## Finding the share of Ti replaced by Al that gives TiS2 (sheet) the wanted work function

Goal: find the share of Ti replaced by Al at which TiS2 (sheet) has a work function of 6.16 eV, give or take 0.04 eV. Method: PBEsol in Quantum ESPRESSO 7.5. The runs are limited to the following settings: 0, 8.33, 14.29 and 25 %.

At 0 % the result is 5.75 eV.

First run: an extreme setting, and the value is too low. There is nothing further out in that direction, so the search moves the other way. 14.29 % gives 6.30 eV.

A linear estimate gives about 10.7 %. The closest available setting is 8.33 %, with 6.15 eV.

That is within the tolerance, so the search stops here.